### HfO2 (Pca2_1): finding the biaxial strain in the (001) plane that gives a chosen density

The question is which biaxial strain in the (001) plane gives HfO2 (Pca2_1) a density of 10.24 g/cm³, to within 0.02 g/cm³. I answered it with PBE calculations in VASP. Runs are only available at -1.5, -0.75, 0, +0.75 and +1.5 %.

I started at 0 % and got 10.35 g/cm³. So far the result is too high. Because stretching a crystal usually lowers its density, the setting moves to +0.75 %, which gives 10.24 g/cm³. That is within the tolerance, so the search stops here.